The task is to pick from 9 mercury-doped crystals one whose substitution energy is 1.8 eV, to within 0.1 eV. I run r2SCAN calculations in VASP for one candidate after another. For each candidate I already know the distance to the site's neighbours from earlier calculations:

| candidate | crystal structure | defect | mean distance to neighbours (Å) |
|---|---|---|---|
| Li8AlGa3Rh4 | P-43m | Hg-doped, cell of 32 atoms | 2.69 |
| Al3InSb3As | R3m | Hg-doped, cell of 32 atoms | 2.76 |
| Nb3In | Pm-3n | Hg-doped, cell of 32 atoms | 2.97 |
| Al2In3Sb3As2 | R3m | Hg-doped, cell of 30 atoms | 2.77 |
| AlGa5As6 | P3m1 | Hg-doped, cell of 36 atoms | 2.60 |
| BaCd11 | I4_1/amd | Hg-doped, cell of 24 atoms | 3.24 |
| CdTe | zinc blende | Hg-doped, cell of 32 atoms | 2.85 |
| NbAl10W | P312 | Hg-doped, cell of 48 atoms | 2.87 |
| Li2GaIr | F-43m | Hg-doped, cell of 32 atoms | 2.68 |

In earlier results for mercury-doped crystals, the substitution energy is mostly lower when the distance to the site's neighbours is larger. This tells me which candidate to try. First I calculate Hg-doped CdTe: 0.8 eV. The result is below the target. Next I try Hg-doped Li2GaIr, whose distance to the site's neighbours is smaller (2.68 Å), and obtain 1.6 eV. Linear estimate: a distance to the site's neighbours of about 2.64 Å. Among the remaining crystals Hg-doped AlGa5As6 is closest, with 2.60 Å, and I find 1.8 eV. This crystal is the answer, and I need no further candidates.